We search 12 crystals that contain tin for a band gap of 5.0 eV, within 0.2 eV, calculating one candidate at a time with G0W0@r2SCAN in VASP. The structures used here had first been relaxed with HSE06.

The mean atomic mass of each candidate is already known and listed below.

| candidate | structure | mean atomic mass (u) |
|---|---|---|
| CdCu2SnSe2S2 | Fmm2 | 73 |
| Cu2ZnSnS4 | I-4 | 55 |
| CdSn5S6 | C2/m | 75 |
| ZrSnO4 | P-4m2 | 46 |
| Ca2SnO4 | I4/mmm | 38 |
| Li8GeSnO8 | Amm2 | 21 |
| Zr3SnO8 | Immm | 43 |
| CsSnI3 | Cmcm | 126 |
| SnS | Pnma | 75 |
| Cd2SnO4 | Pbam | 58 |
| CdCu2SnSe2S2 | Pc | 73 |
| Li8TiSnO8 | Amm2 | 19 |

Previous work on crystals that contain tin shows that their mean atomic masses and band gaps mostly move in opposite directions, which guides the selection. First comes SnS, whose band gap is 1.4 eV. Too low. The next candidate should have a lower mean atomic mass, so we take Li8GeSnO8 (21 u). Its result is 6.1 eV. Based on a straight line through the last two values, the target lies at a mean atomic mass of approximately 34 u. The closest candidate not yet calculated is Ca2SnO4, at 38 u, and its result is 5.1 eV. This result lies within the tolerance, which identifies the crystal being searched for.